Which of the films with (11-20) faces that contain tellurium has the wanted minimum direct gap

I am looking for a crystal among 11 films with (11-20) faces that contain tellurium whose minimum direct gap is 1.966 eV, within 0.060 eV. Each candidate is calculated in turn with r2SCAN in the unnamed code.

Earlier calculations provide the mean nearest-neighbour distance for all candidates, listed here.

```
candidate	crystal structure	film	mean nearest-neighbour distance (Å)
Mg2CdHgTe4(11-20)	P3m1	9.2 Å	2.76
ZnInAsTe(11-20)	R3m	4.3 Å	2.49
MgZn2Cd2Te5(11-20)	R3m	8.9 Å	2.68
Cd2Hg2Te3Se(11-20)	R3m	6.9 Å	2.73
Cd4TeS3(11-20)	R-3m	7.8 Å	2.59
Zn2BeTeSe2(11-20)	P3m1	6.0 Å	2.32
Zn5Te4Se(11-20)	R3m	4.2 Å	2.51
GaBiTeO6(11-20)	P312	10.4 Å	1.94
Cd2TeSe(11-20)	P3m1	9.1 Å	2.66
MgZnHgTe3(11-20)	P3m1	4.5 Å	2.65
Zn5Te3S2(11-20)	R3m	8.2 Å	2.41
```

The choice is guided by earlier results for films with (11-20) faces that contain tellurium. In these, crystals with a larger mean nearest-neighbour distance mostly have a smaller minimum direct gap. Starting with MgZn2Cd2Te5(11-20), the minimum direct gap is 2.190 eV. Too high, so I pick Mg2CdHgTe4(11-20), whose mean nearest-neighbour distance is larger at 2.76 Å. Its result is 1.985 eV. So this is the crystal that fits the target of 1.966 eV. The search ends after two runs.